Among 9 crystals of space group Cm, one is sought whose maximum zone-centre phonon frequency without LO shift equals 302.03 cm⁻¹ to within 20.00 cm⁻¹. Calculations with PBE in VASP are made for a single candidate at a time.

Earlier calculations give the following values of volume per atom for the candidates.

<table>
<tr><th>candidate</th><th>volume per atom (Å³)</th></tr>
<tr><td>CuAg2TeS3Cl</td><td>23.9</td></tr>
<tr><td>CuAg2TeS3I</td><td>25.4</td></tr>
<tr><td>CuAg2TeS3Br</td><td>24.4</td></tr>
<tr><td>AlGaIn3Sb5</td><td>33.9</td></tr>
<tr><td>LiPSe2</td><td>20.8</td></tr>
<tr><td>AlInO3</td><td>11.8</td></tr>
<tr><td>Sc2TiGeO7</td><td>13.2</td></tr>
<tr><td>Tl3AsSe2S</td><td>31.1</td></tr>
<tr><td>Mg2Hg2TeSe3</td><td>30.4</td></tr>
</table>

Among crystals of space group Cm, a larger volume per atom has mostly gone with a lower maximum zone-centre phonon frequency without LO shift in earlier results. This trend is used to choose which candidate to try. A first calculation, for Tl3AsSe2S, returns 328.02 cm⁻¹. Since the result is above the target, AlGaIn3Sb5 is chosen next for its larger volume per atom of 33.9 Å³. Its result is 291.99 cm⁻¹. That matches the target of 302.03 cm⁻¹ to within tolerance, so this crystal is the one sought, found after two runs.